# The electron affinity across films that contain aluminium and a match to the target

Here is how I searched 8 films that contain aluminium for an electron affinity of 3.050 eV, to within 0.040 eV. Each candidate was calculated separately with PBE in Quantum ESPRESSO 7.5. Earlier calculations give the band gap for each candidate, as follows:

```
candidate           crystal structure                    film  band gap (eV)
Al5Ga3B2N10(11-20)                  –   8 Å, B at the surface            2.1
Al3Sb2As(11-20)                  P3m1                   8.6 Å            0.9
Al2Ga3AsP4(100)                  Imm2                   3.9 Å            2.0
AlGa5N6(10-10)                   P31m                   9.6 Å            1.9
Al3GaAs3P(11-20)                  R3m                   8.0 Å            1.2
YAlGaN3(100)                     P2_1                  15.3 Å            2.0
AlFeF5(100)                      Immm                   7.2 Å            0.2
AlGaO3(0001)                        –  9 Å, Ga at the surface            3.5
```

Earlier results for films that contain aluminium show that those with a larger band gap mostly have a smaller electron affinity, so I used that to guide my choice. For AlFeF5(100), my first calculation, I got 4.512 eV. Too high. Next I took AlGa5N6(10-10), whose band gap is larger (1.9 eV), and got 3.978 eV. That was too high. I tried AlGaO3(0001) next, with a band gap of 3.5 eV, which is larger, and found 3.049 eV. So this one fits, and I did not need to look further.